# Tuning the volume per atom of TiMnO3 (R3c) by biaxial strain in the (0001) plane

At which biaxial strain in the (0001) plane does the volume per atom of TiMnO3 (R3c) reach 10.318 Å³, within 0.010 Å³? We answered this with calculations using PBEsol in VASP. The available runs are restricted to -2.25, -1.5, -0.75 and 0 %, and intermediate settings were not computed.

The search began at -1.5 %, where the value is 10.229 Å³.

It is known that stretching a crystal usually gives it more volume. As the value so far is too low, the search turned to -0.75 %, where the result was 10.312 Å³.

The target, 10.318 Å³, is thus reached within the tolerance after two runs, and the search ends.